We calculate the formation energy of 12 crystals of space group P4mm one by one with SevenNet-0 in SevenNet until one lands within 0.100 eV/atom of -3.276 eV/atom.

We already know the mean nearest-neighbour distance of each candidate from earlier calculations, listed here.

```
candidate    mean nearest-neighbour distance (Å)
NiAgRu2                                     2.59
MgZrO3                                      2.03
Ti2Al3IrRu4                                 2.61
Sr2HfTiO6                                   2.15
SrCaTi2O6                                   2.04
NiAgIr2                                     2.64
HfTiPb2O6                                   2.06
NaPb2BiO6                                   2.16
ZrHfCu6B                                    2.37
NiPtSiGe                                    2.47
BaSrZrTiO6                                  2.17
Fe2Co3Ag3                                   2.53
```

For crystals of space group P4mm, earlier results link a larger mean nearest-neighbour distance to a higher formation energy in most cases, and the search follows this trend.

1. The first calculation, for Ti2Al3IrRu4, returns a formation energy of -0.843 eV/atom.
2. That is too high, so the next candidate has a smaller mean nearest-neighbour distance: BaSrZrTiO6, at 2.17 Å. It gives -3.184 eV/atom.

This crystal satisfies the target of -3.276 eV/atom within the tolerance, and the search closes after two runs.